### Protocol: setting the volume per atom of Si (diamond) through the share of Si replaced by Ge

We look for the share of Si replaced by Ge that brings the volume per atom of Si (diamond) to 21.1 Å³ within 0.2 Å³, calculating with PBE in CP2K. The possible settings for a run are limited to 0, 25, 62.5, 75 and 100 %, so the answer has to be found among these values.

We begin at 100 %, which yields 24.1 Å³.

The value obtained at the extreme setting used first is too high. This leaves only the settings on one side to be examined, beginning with 62.5 %, for which the calculation gives 22.5 Å³.

A straight line through the last two runs reaches the target at about 30 %. The nearest available setting is 25 %, which gives 21.2 Å³.

With this the target of 21.1 Å³ is met within the tolerance, and the search is complete.